There are 15 crystals of space group Cm to choose from. We want one whose band gap is 0.944 eV, to within 0.100 eV. The band gap is calculated for each candidate in turn, with GPAW at the r2SCAN level.

Earlier calculations give the formation energy of each candidate. The table below lists them.

```
candidate       formation energy (eV/atom)
Mg2SeS                               -1.57
Sn5C3                                 0.91
Zn3HgTe2Se2                          -0.55
Ta4VCN4                              -1.10
Zn3HgTeSe3                           -0.61
AlGa2In3As6                          -0.43
Si3GeSnC3                             0.34
HfTiSi3Ge                            -0.51
Mg2Ge2Te3Se3                         -0.43
Mg2ZnCd2Hg3Te8                       -0.55
Si6GeSn2C3                            0.37
AlGa2InSb4                           -0.25
Al8In2Sb2As3P5                       -0.53
ScTa2InO8                            -2.90
TaNb3P4                              -1.09
```

The choice is guided by earlier results for crystals of space group Cm. They show that a higher formation energy mostly comes with a smaller band gap. Candidate 1 is Al8In2Sb2As3P5. It gives 0.755 eV. This is too low. So we pick a crystal with a lower formation energy: Zn3HgTeSe3, at -0.61 eV/atom. It gives 0.906 eV. This is the crystal the search was after. It took two runs to find it.